Search over biaxial strain in the (010) plane for a target mean nearest-neighbour distance in Eu2MgO3 (Immm)

Goal: a mean nearest-neighbour distance of 2.2731 Å (within 0.0030 Å) for Eu2MgO3 (Immm), reached by changing the biaxial strain in the (010) plane. Calculations were done with PBEsol in VASP. The possible settings were -2.4, -1.6, -0.8 and 0 %, and runs were restricted to these.

Starting at -1.6 %, we obtained 2.2497 Å.

Because stretching a crystal usually moves its atoms apart and the last result was too low, the next setting followed directly: 0 %. Its run gave 2.2830 Å.

A straight line through the last two runs reached the target at about -0.48 %. The nearest available setting was -0.8 %, which gave 2.2663 Å.

Neither -0.8 % nor 0 % gave a result within the tolerance, although 2.2731 Å lay between their results and no setting exists between them. The nearer one was -0.8 %, at 2.2663 Å. Interpolating linearly gave roughly -0.47 % for the target.

The table below lists every run in the order it was carried out.

```
strain (%)  mean nearest-neighbour distance (Å)
-1.6                                     2.2497
0                                        2.2830
-0.8                                     2.2663
```